At which biaxial strain in the (001) plane does the density of YTaO4 (I-4m2) reach 6.223 g/cm³, within 0.006 g/cm³? We answer this with r2SCAN calculations in VASP. Runs can be performed at 0, +0.8, +1.6 and +2.4 %, but not at any intermediate setting.

At +1.6 %, the first result is 6.184 g/cm³.

So far the value is too low. We know that stretching a crystal usually lowers its density, so the search continues with +0.8 % and obtains 6.226 g/cm³.

That result meets the target of 6.223 g/cm³ within the tolerance, and we stop after two runs.